**Finding the share of B replaced by Ga that gives BAs (zinc blende) a chosen volume per atom**

We want the share of B replaced by Ga at which BAs (zinc blende) has a volume per atom of 16.237 Å³, within 0.500 Å³. To find it, runs are made with MACE-MPA-0 in MACE. Calculations can be run only at the following settings: 0, 25, 50, 75 and 100 %.

Starting at 0 %, we obtain 13.877 Å³.

With the first run already at an end of the range and its value too low, there was just one direction left to go. Moving that way to 25 % gave 15.957 Å³. Since this is close enough to 16.237 Å³, the search ends at this point.